From a set of 14 crystals that contain titanium, a crystal with a density of 7.081 g/cm³ (tolerance 0.200 g/cm³) is sought. The calculations are carried out with optB88-vdW in SIESTA 5.4.2, for one candidate at a time.

For all candidates, the mean atomic mass is available in advance, as shown below.

| candidate | structure | mean atomic mass (u) |
|---|---|---|
| TiSi2 | Fddd | 35 |
| Ba3Hf2TiO9 | P-3m1 | 64 |
| Sr2HfTiO6 | C2/m | 50 |
| ScTi2AuO6 | I-42m | 43 |
| Ba2TiMoO6 | Fm-3m | 51 |
| Ba2HfTiO6 | P4/mmm | 60 |
| TiAlNi2 | Heusler | 48 |
| TiCd2 | P6_3/mmc | 91 |
| HfTi4NbC6 | P3m1 | 45 |
| TiFeCl6 | R3 | 40 |
| TiSiC2 | R3m | 25 |
| ZrTiS4 | P-3m1 | 45 |
| ZrTi2NbSi4 | Cmmm | 49 |
| TiNbMo2S8 | P3m1 | 49 |

For crystals that contain titanium, previous results show a tendency for the density to be higher where the mean atomic mass is higher. This is used to guide the search.

1. TiCd2 is taken as the starting candidate, and its density is found to be 7.571 g/cm³.
2. Too high, so Ba2HfTiO6 is tried next, with a lower mean atomic mass of 60 u. Its result is 7.154 g/cm³.

With this result inside the tolerance, the crystal sought has been found after two runs.